**Picking a crystal with a given ionisation energy from films that contain aluminium**

Which of these 10 films that contain aluminium reaches an ionisation energy of 5.875 eV (within 0.100 eV)? We check one candidate after another with HSE06@PBE calculations in GPAW. Before these calculations, all structures were relaxed with PBEsol.

From previous calculations, we already know the band gap of every candidate. They are listed below.

| candidate | crystal structure | film | band gap (eV) |
|---|---|---|---|
| Y2Al3Ga5N10(110) | – | 10 Å, Y at the surface | 1.653 |
| AlBN2(010) | Cm | 6.7 Å | 3.376 |
| Al2O3(0001) | – | 13 Å, Al at the surface | 6.582 |
| AlAgO2(11-20) | R-3m | 8.6 Å | 2.795 |
| Al5AsP4(100) | I-4 | 8.7 Å | 1.196 |
| Al2B3P5(010) | Cm | 3.4 Å | 2.333 |
| Al5Ga2N7(110) | – | 11 Å, Ga at the surface | 3.737 |
| LiAlF4(110) | P-43m | 11.7 Å | 8.847 |
| TaAlO4(001) | P2/c | 4.9 Å | 4.581 |
| AlGa4InAs2P4(010) | Cm | 5.9 Å | 0.713 |

In earlier results for films that contain aluminium, the crystals with a higher ionisation energy were mostly the ones with a larger band gap, so we use the band gap to guide the search. The first candidate is AlAgO2(11-20), and its ionisation energy comes out as 6.173 eV. The result is above the target, so we move to a smaller band gap and try Al2B3P5(010), at 2.333 eV. It gives 6.109 eV. Too high, so the next candidate should have a smaller band gap. We take Y2Al3Ga5N10(110) (1.653 eV) and get 5.590 eV. We stopped here without a match. Going by the results so far and the rule we searched with, the crystal we want should have a band gap between 1.653 eV and 2.333 eV, but none of the untried candidates falls in that range. The closest we got was Al2B3P5(010), at 6.109 eV.